### LaAu2Si2 (I4/mmm): finding the biaxial strain in the (001) plane that gives the wanted volume per atom

Using PBEsol in VASP 6.6.1, I searched for the biaxial strain in the (001) plane at which LaAu2Si2 (I4/mmm) has a volume per atom of 18.746 Å³, within 0.010 Å³. As for the grid, it covers -1.5, -1, -0.5 and 0 % and nothing in between, since no other settings could be run.

I began at -0.5 % and got 18.945 Å³. Here the physics helps: stretching a crystal usually gives it more volume. With the current value too high, the search moves to -1.5 %, giving 18.747 Å³. Close enough: the result is within tolerance, and two runs were needed in total.